It is to be found which of 13 point defects in crystals that contain molybdenum reaches a substitution energy of 1.5 eV to within 0.2 eV. For this, SevenNet-l3i5 calculations in SevenNet are run on one candidate at a time. The following table lists the change in volume per atom of the candidates, taken from earlier calculations.

```
candidate	crystal structure	defect	change in volume (%)
NbAl10Mo	R-3	Mn-doped, cell of 48 atoms	-0.46
TaMoCN	P3m1	Bi-doped, cell of 32 atoms	3.02
TiAl6Mo	P4/mmm	Si-doped, cell of 32 atoms	-0.78
Cr2WMoN4	P3m1	Ti-doped, cell of 32 atoms	-0.32
Hf2TiMoSi4	Pm	Al-doped, cell of 32 atoms	0.80
MoSi4C5	P3m1	Ga-doped, cell of 40 atoms	1.20
MoGe2	I4/mmm	W-doped, +1% biaxial strain in the (001) plane, cell of 27 atoms	0.00
W2MoSi6	C2/m	Bi-doped, cell of 45 atoms	2.28
IrMo3	Pm-3n	Ru-doped, cell of 32 atoms	0.35
NbMoCN	P3m1	Cl-doped, cell of 36 atoms	0.98
WMoB4	R3m	Se-doped, cell of 24 atoms	4.89
CrMoC2	P6_3/mmc	Hf-doped, cell of 32 atoms	1.08
W4Mo	Fmmm	Mn-doped, cell of 35 atoms	-0.66
```

Earlier results for point defects in crystals that contain molybdenum show that those with a larger change in volume per atom mostly have a higher substitution energy. This trend is used to guide the choice of candidates.

1. A first calculation was made for Ru-doped IrMo3, giving 0.4 eV.
2. To bring the result up, a candidate with a larger change in volume per atom is needed. The next calculation is for Ga-doped MoSi4C5, with a change in volume per atom of 1.20 %, and gives 1.4 eV.

Since this crystal meets the target, it is taken as the result of the search, which required two runs.